### Setting the density of BaSe3 (P-42_1m) by variation of strain along [100] under uniaxial stress

The aim was to find the strain along [100] under uniaxial stress at which the density of BaSe3 (P-42_1m) reached 5.77 g/cm³, within 0.01 g/cm³. This was determined by calculations with PBEsol in VASP. Runs were possible only at the following settings: -3, -1.5, 0, +1.5 and +3 %.

The first run, at +1.5 %, gave 5.74 g/cm³. The current value was too low, and because stretching a crystal usually lowers its density, the search turned to the side this implied. At 0 % the result was 5.77 g/cm³. This value satisfied the tolerance set for the target, and the search finished after two runs in total.